For TaW2Mo2 (C2/m), we search for the biaxial strain in the (001) plane that gives a density of 15.04 g/cm³ within 0.02 g/cm³, calculating each setting with r2SCAN in VASP. Keep in mind that calculations are available only at -0.8, 0, +0.8 and +1.6 %, so the answer has to be one of these settings.

A first run at -0.8 % gives 15.30 g/cm³. So far the result is too high. Recall that stretching a crystal usually lowers its density. Following that, we try +0.8 % next and obtain 15.05 g/cm³. The target is met within the tolerance, and the search is complete.